Here are 9 crystals of four elements. We want one whose longitudinal speed of sound comes to 3.8 km/s, within 0.2 km/s. Candidates are calculated one after another with PBEsol in GPAW. The mean atomic mass of each candidate is known in advance, as the table shows:

```
candidate,structure,mean atomic mass (u)
Sr2LuFeO6,Fm-3m,50.2
Cs2AlInCl6,Fm-3m,62.0
NaAl2AgSe4,I-4,62.6
Y2AsPO8,I-4m2,34.3
InBAsP,R3m,57.9
TiSiN2O,Cc,24.0
InCdBiTe,R3m,141.0
MgGeAsP,I2_12_12_1,50.7
Cs2AlGaS4,C2,61.3
```

Past calculations on crystals of four elements point to a trend. A higher mean atomic mass mostly comes with a lower longitudinal speed of sound. This guides the choice of candidates.

The first candidate is MgGeAsP. Its longitudinal speed of sound comes out at 5.2 km/s. The result is too high. The next pick is NaAl2AgSe4, with a higher mean atomic mass of 62.6 u. It returns 3.9 km/s. That makes this crystal the answer. It took two runs to find it.